# Matching a set surface energy among films with (10-10) faces

This search covers 16 films with (10-10) faces. It seeks a surface energy of 1.19 J/m² (tolerance 0.10 J/m²) and calculates it with PET-OMat-S in UPET for one candidate at a time. The table lists the mean nearest-neighbour distance of every candidate, taken from earlier calculations.

```
candidate        crystal structure    film  mean nearest-neighbour distance (Å)
Ta5NbN6(10-10)               P-62m   4.5 Å                                 2.00
Li3LaBi2(10-10)              P-3m1  16.2 Å                                 2.90
ZrHfC2(10-10)                 R-3m   5.7 Å                                 2.13
TiAgGe(10-10)                P-62m  17.5 Å                                 2.62
TiReSi(10-10)                P-62m  13.7 Å                                 2.50
NbMnAs2(10-10)               P-3m1   6.2 Å                                 2.51
Cu2Ag(10-10)                 P-3m1  11.7 Å                                 2.54
Co2Pd(10-10)              P6_3/mmc   3.6 Å                                 2.42
Co(10-10)                 P6_3/mmc   4.3 Å                                 2.40
Fe2Ni(10-10)                 P-3m1  10.5 Å                                 2.38
TiCrP(10-10)                 P-62m  11.0 Å                                 2.39
YSc2N3(10-10)                P-3m1   5.7 Å                                 2.04
Ni2Ge(10-10)              P6_3/mmc  10.3 Å                                 2.38
KBiS2(10-10)                  R-3m   6.0 Å                                 2.75
TiTaC2(10-10)                 R-3m   5.4 Å                                 2.02
MgCo2(10-10)              P6_3/mmc  12.3 Å                                 2.48
```

Earlier results show a pattern for films with (10-10) faces. Those with a larger mean nearest-neighbour distance mostly have a lower surface energy, which guides the next pick.

First: TiCrP(10-10), with a surface energy of 2.36 J/m².

Too high. Next comes KBiS2(10-10), with a larger mean nearest-neighbour distance of 2.75 Å, giving 0.65 J/m².

A straight line through the last two results puts the target at a mean nearest-neighbour distance of about 2.64 Å. Of those left, TiAgGe(10-10) comes nearest (2.62 Å) and gives 1.25 J/m².

This crystal is the one looked for, found after three runs.